**Finding the strain along a shortest lattice vector under uniaxial stress that gives Pb2SeS (single layer) a chosen mean nearest-neighbour distance**

At which strain along a shortest lattice vector under uniaxial stress does Pb2SeS (single layer) reach a mean nearest-neighbour distance of 2.6713 Å, within 0.0005 Å? We determine this by LDA calculations with CP2K. No settings other than 0, +1, +2 and +4 % can be used for a run.

The starting point is 0 %, with a result of 2.6747 Å.

The first run used a setting at one end of the available range, and its result came out too high. Only settings on one side are left to try, so the next run uses +2 %. It gives 2.6687 Å.

A straight line through the two latest points gives about +1.1 %. We run the nearest available setting, +1 %, and get 2.6714 Å.

That is close enough to the target, and no further run is needed.